We used UPET with PET-OMat-S to work out which strain along [110] under uniaxial stress gave BaSr2Ti3O9 (P4/mmm) a density of 5.318 g/cm³, allowing 0.008 g/cm³ either way. Only the settings -1.5, 0, +1.5 and +3 % are admissible for the calculations.

We opened with a run at 0 %. It returned 5.296 g/cm³.

At this point the value was too low. We knew that stretching a crystal usually lowers its density, so we moved to −1.5 %, which gave 5.338 g/cm³.

We ran out of settings without a match. The neighbouring settings −1.5 % and 0 % bracketed 5.318 g/cm³, yet both results missed the tolerance. Of the two, −1.5 % came closest, at 5.338 g/cm³. Drawing a straight line between them put the target at roughly −0.8 %.